Finding the biaxial strain in the (001) plane at which SnSiO4 (Cmmm) reaches a target mean nearest-neighbour distance

This search varies the biaxial strain in the (001) plane for SnSiO4 (Cmmm) until its mean nearest-neighbour distance comes within 0.001 Å of 1.833 Å. Each run uses PBEsol in VASP 6.6.1. Runs are possible only at -0.75, 0, +0.75 and +1.5 %.

At +0.75 %, the first result is 1.846 Å. With the value too high, the search turns to 0 %, because stretching a crystal usually moves its atoms apart. The run gives 1.839 Å.

The last two runs, joined by a straight line, point to about -0.64 %. The next run, at -0.75 %, the nearest available setting, gives 1.833 Å. This meets the target of 1.833 Å within the tolerance, and the search stops.